The search varies the strain along [111] under uniaxial stress until the volume per atom of SiC (zinc blende) matches 10.76 Å³ within 0.03 Å³, using PET-OMat-S in UPET. Only the settings -3, -1.5, 0, +1.5 and +3 % are available for this search.

At 0 %, the first calculation gives 10.47 Å³. The current value is too low. It is known that stretching a crystal usually gives it more volume. This points the search to +3 %, and the run there gives 10.74 Å³. This result is close enough to 10.76 Å³, and the search ends after two runs.